Finding a target net spin moment per atom among crystals that contain iron

Among 10 crystals that contain iron, we look for one whose net spin moment per atom equals 0.4 μB within 0.1 μB. VASP calculates the net spin moment per atom at the r2SCAN+rVV10 level for one candidate at a time.

The table below lists the density of states near the Fermi level of each candidate from earlier calculations.

```
candidate         structure  DOS within 0.2 eV of the Fermi level (states/eV per atom)
FeCoB2               P2_1/m                                                        0.5
FeS               rock salt                                                        1.1
MnFePt2               I-4m2                                                        0.5
FeCo2Te4               C2/m                                                        0.4
LaFeTe3    cubic perovskite                                                        1.2
FeNi2Pt                Pmmm                                                        0.7
Ga2Fe2Te5             P-3m1                                                        0.7
FeCl2                  R-3m                                                        0.7
FeNiSe2               P-4m2                                                        0.8
FePd              CsCl type                                                        1.1
```

Among crystals that contain iron, those with a higher density of states near the Fermi level mostly have a larger net spin moment per atom, according to earlier results. We use this to choose the next candidate. The first calculation, for FeNi2Pt, returns a net spin moment per atom of 1.2 μB. That is too high, so the next candidate has a lower density of states near the Fermi level: FeCoB2, at 0.5 states/eV per atom. It gives 0.3 μB. The result lies within the tolerance, so this is the crystal we look for, found after two runs.